For AlInS3 (R32), the aim was to find the share of S replaced by Se at which the mean nearest-neighbour distance reaches 2.478 Å, to within 0.004 Å. The calculations were made with PET-MAD-S 1.6 in UPET 0.3.1. The calculations can only be carried out at 0, 16.7, 50, 83.3 and 100 %, so the answer is limited to these settings.

The first run, at 0 %, gave 2.457 Å.

50 % was tried next, because the first run, made at the end of the range of settings, gave a value that was too low and left candidates on one side only. It gave 2.475 Å. With this result the target is met within the tolerance, after two runs.